We seek the biaxial strain in the (11-20) plane that brings the volume per atom of MgTi2GeO6 (R3) to 10.7 Å³. The tolerance is 0.1 Å³. Calculations use SevenNet-0+D3(BJ) in SevenNet. Calculations are available only at -3, -1.5, +1.5 and +3 %.

We start at +1.5 %. This gives 11.3 Å³. The value so far is too high. Since stretching a crystal usually gives it more volume, the next run uses −1.5 %. It gives 10.9 Å³.

A straight line through the last two runs reaches the target at about −3.0 %. The nearest available setting is −3 %. It gives 10.7 Å³. It matches the target of 10.7 Å³ within the tolerance. No further runs are needed.